# Screening crystals that contain fluorine for a chosen minimum direct gap

Out of 11 crystals that contain fluorine, which one has a minimum direct gap of 1.1 eV within 0.2 eV? Candidates are calculated one at a time with WC in Quantum ESPRESSO 7.5 to answer this. The crystal structures were relaxed beforehand with PBE. The mean atomic mass is already known for every candidate and is listed below.

```
candidate,structure,mean atomic mass (u)
CaF2,fluorite,26.0
CsTlAs2F12,P-1,44.7
Cd3Br2Cl2F2,Fmmm,67.3
K2Au2I3F3,Fmm2,91.0
PtF4,Fdd2,54.2
BaHfO2F2,R3m,64.3
RbAsF6,R-3,34.3
Cs2GaTlI3F3,R3m,97.8
SrMgF4,Pmn2_1,31.3
MgPbF4,Pmn2_1,51.2
Cs2HF,R-3m,71.5
```

For crystals that contain fluorine, earlier results show that the minimum direct gap is mostly smaller where the mean atomic mass is higher, so the search follows that trend.

For the first candidate, RbAsF6, the calculated minimum direct gap is 5.2 eV. As the result lies above the target, the search continues with Cs2HF, where the mean atomic mass is higher at 71.5 u, and obtains 3.4 eV. The result is too high, so a crystal whose mean atomic mass is higher comes next. That is Cs2GaTlI3F3 (97.8 u), which gives 1.2 eV. This is the one we were after, which ends the search after three runs.